The aim is a volume per atom of 11.159 Å³ for YSc2AlN4 (P2/m), within 0.010 Å³, and the setting to vary is the strain along [010] under uniaxial stress. Each run is a PBEsol calculation in VASP. My calculations are limited to the following settings: -4.5, -3, -1.5 and 0 %.

I begin at 0 %, which gives 11.406 Å³.

I have a value that is too high. Because stretching a crystal usually gives it more volume, the next setting to try is -3 %, and it yields 11.236 Å³.

If the value changed linearly, the target would be reached at about -4.4 %. The closest available setting is -4.5 %. It gives 11.153 Å³.

That is within the tolerance, so I stop here.

All the runs I went through are set out below in the order in which they were done.

\begin{tabular}{lr}
\hline
strain (\%) & volume per atom (Å³) \\
\hline
0 & 11.406 \\
-3 & 11.236 \\
-4.5 & 11.153 \\
\hline
\end{tabular}